### Finding the pressure that gives VGaO4 (Cmmm) a wanted effective hole mass

Our aim is to tune the pressure until the effective hole mass of VGaO4 (Cmmm) equals 1.629 mₑ within 0.008 mₑ, with every step computed using PBEsol in Quantum ESPRESSO. Runs can be made at 0, 5, 10 and 15 GPa, but not at values in between or beyond these.

The first run, at 0 GPa, gives 1.785 mₑ.
An extreme setting was used for the first run, and the value it produced is too high. This leaves settings on one side only, and the natural next step is 5 GPa. That run gives 1.712 mₑ.
If the last two results are joined by a straight line, the target falls at about 10.7 GPa. The closest setting on offer is 10 GPa, which gives 1.656 mₑ.
That step was in the right direction but too small, and a run further along at 15 GPa yields 1.625 mₑ.
The result is close enough to the target value of 1.629 mₑ to fall within the tolerance, and the search is complete after four runs.

The table below lists all of the runs described above, in the order in which they were made.

| pressure (GPa) | hole mass (mₑ) |
|---|---|
| 0 | 1.785 |
| 5 | 1.712 |
| 10 | 1.656 |
| 15 | 1.625 |